The question: at which pressure does the density of ZrC (rock salt) reach 6.90 g/cm³, within 0.01 g/cm³? We answer it with LDA calculations in SIESTA. Runs are possible only at 0, 1.5, 3 and 6 GPa.

The search begins at 6 GPa, where the value is 6.98 g/cm³. So far the value is too high. Physics helps here: pressure raises the density. The next run therefore uses 1.5 GPa and gives 6.87 g/cm³.

From the last two runs, a linear estimate gives about 2.7 GPa. The closest setting we can use is 3 GPa. This gives 6.90 g/cm³. This is within the tolerance. The search ends after three runs.